# Sifting through crystals of space group F222 in pursuit of a given maximum zone-centre phonon frequency without LO shift

Here the search runs over 12 crystals of space group F222: the aim is a maximum zone-centre phonon frequency without LO shift of 202 cm⁻¹, within 8 cm⁻¹, and each candidate is calculated on its own with PET-OMat-S in UPET.

The candidates and their known values of mean atomic mass are these:

| candidate | mean atomic mass (u) |
|---|---|
| TiVGe4 | 64.9 |
| GaIn3Te2Se2 | 103.4 |
| NbWSi4 | 64.8 |
| TaNiSi2Ge2 | 73.5 |
| TiNbGe4 | 71.9 |
| Mg2ZnCd2Ni | 66.3 |
| TaNbSi4 | 64.4 |
| ZrNiSi2Ge2 | 58.6 |
| ZrTiSi2Ge2 | 56.8 |
| ZrHfSi4 | 63.7 |
| TiNbAl4 | 41.5 |
| ZnCdBi4 | 169.0 |

The choice is guided by what earlier results show for crystals of space group F222: those with a higher mean atomic mass mostly have a lower maximum zone-centre phonon frequency without LO shift.

1. We start with TaNiSi2Ge2, which gives 317 cm⁻¹.
2. Too high, so we turn to a higher mean atomic mass, choosing GaIn3Te2Se2 (103.4 u), which gives 205 cm⁻¹.

That settles it: this is the crystal that meets the target of 202 cm⁻¹.